## Choice of the share of S replaced by Se for a prescribed formation energy of MnPtS4 (single layer)

For MnPtS4 (single layer), the share of S replaced by Se required for a formation energy of −0.419 eV/atom within 0.001 eV/atom is located by successive PBE runs in VASP 6.6.1. Calculations are available only at the following settings: 0, 25, 50, 75 and 100 %.

An initial run at 25 % gives −0.424 eV/atom. Since the value is too low and its dependence on the setting is unknown, a second point at 75 % is calculated: −0.414 eV/atom. Taking the last two results as linear gives about 50 % for the target. The nearest available setting is 50 %, with −0.419 eV/atom. The target is met at 50 % with −0.419 eV/atom, after three runs in total.